Which of 13 crystals that contain lithium has a volume per atom of 42.61 Å³, within 0.50 Å³? Candidates are calculated one after another with PBE in VASP. The mean atomic mass, already known for each candidate, is listed below.

| candidate | structure | mean atomic mass (u) |
|---|---|---|
| Li2H | I4/mmm | 5 |
| LiRu2 | P6/mmm | 70 |
| LiSi2B3 | R-3m | 16 |
| Li3NbBe2P4 | P-4m2 | 26 |
| Li4TmGe | P1 | 45 |
| LiTaO3 | R3c | 47 |
| Li2Sb3 | P-3m1 | 76 |
| LiSnH3 | P6_3/mmc | 26 |
| Li2ZnO2 | P-1 | 22 |
| Li2Al3H9 | P4/mmm | 7 |
| LiGaI2 | P4mm | 83 |
| Li3H2 | P-6m2 | 5 |
| Li6Tl2B | Fm-3m | 51 |

In choosing among the candidates, use is made of the observation that, for crystals that contain lithium, a higher mean atomic mass mostly goes with a larger volume per atom.

A volume per atom of 9.98 Å³ is obtained for LiSnH3, the first candidate. Too low. A higher mean atomic mass is chosen next, that of LiGaI2 (83 u), which yields 42.85 Å³. The search among the crystals ends here, since this one fulfils the condition.